The task is to find, among 9 crystals of three elements, one with a bulk modulus of 114.83 GPa, within 2.00 GPa. Candidates are calculated one after another with SevenNet-l3i5 in SevenNet.

The following table collects the volume per atom of the candidates, as obtained in earlier calculations.

```
candidate,structure,volume per atom (Å³)
Sr4Sb2O,I4/mmm,31.097
HfVO4,I4_1md,11.562
ZnNiSn2,P-3m1,19.974
GaAuTe2,P4/mmm,25.188
GaCuO2,P3m1,12.299
La3GaO,Pm-3m,25.711
CoCu5Sn6,R-3,18.809
ScAlSb2,P4/mmm,25.267
Ba3HfO5,I4/mcm,19.477
```

For crystals of three elements, earlier results suggest that the bulk modulus is mostly lower where the volume per atom is larger. We use this as a guide.

We start with Ba3HfO5, which gives 57.08 GPa. Because the last result is too low, the next choice is HfVO4, a crystal with a smaller volume per atom (11.562 Å³). It gives 182.39 GPa. Since the result is above the target, the next candidate should have a larger volume per atom. We choose CoCu5Sn6 (18.809 Å³), which gives 79.43 GPa. This is too low, so we move to a crystal with a smaller volume per atom: GaCuO2, with 12.299 Å³. It gives 114.16 GPa. This crystal meets the target within the tolerance, and no further candidates need to be checked.